## Finding the pressure at which Cs2AgSbCl6 (Fm-3m) reaches a target lattice parameter a

We sought the pressure at which the lattice parameter a of Cs2AgSbCl6 (Fm-3m) reaches 10.489 Å, within 0.020 Å, using r2SCAN calculations in GPAW 26.7.0. Runs can be carried out only at 0, 2, 4 and 6 GPa, with no intermediate settings.

The first run, at 4 GPa, gives 10.343 Å.

It is known that pressure usually shortens the lattice parameters. As the value reached so far is too low, the search moves to the side this points to, where 0 GPa gives 10.702 Å.

According to a linear estimate from the last two runs, the target is reached at about 2.4 GPa. At 2 GPa, the closest available setting, we find 10.497 Å.

The value is within the tolerance, which ends the search.